## Finding the wanted effective electron mass among crystals of four elements

Goal: among 16 crystals of four elements, one with an effective electron mass of 0.512 mₑ, within 0.030 mₑ. The effective electron mass is calculated per candidate with LDA in SIESTA.

For each candidate the minimum direct gap is already known from previous calculations, as shown below.

```
candidate    structure  minimum direct gap (eV)
Al2Ga2InP5        Imm2                     1.39
Zn3AlInO6          R3m                     1.60
Zn4SiGeO8          I-4                     2.59
Cs2Zn3TeN2      P6/mmm                     0.80
SrCaZr2O6        I-42m                     3.73
Al5Sb2As2P         R3m                     0.60
CaTaNO2           P4mm                     1.20
SrCaTi2O6         Amm2                     2.32
TiSi2GeO8         P3m1                     4.66
Al3In3As5P        P3m1                     0.66
BaCdW2O8           I-4                     2.70
ScInBN3           P3m1                     1.48
Mg7ZnTe2Se6       Amm2                     1.84
Zr2HfTiO8           Pm                     3.59
BaHfAl2O6       P4/mmm                     2.49
YSc2GaN4            P1                     0.53
```

For crystals of four elements, earlier results link a larger minimum direct gap to a larger effective electron mass in most cases. The choice of candidates follows this rule. For Cs2Zn3TeN2, the first candidate, the calculation gives 0.219 mₑ. This is too low, so the next candidate has a larger minimum direct gap: CaTaNO2, with 1.20 eV. It gives 0.499 mₑ. With this result the target of 0.512 mₑ is met, and the search among the crystals is complete.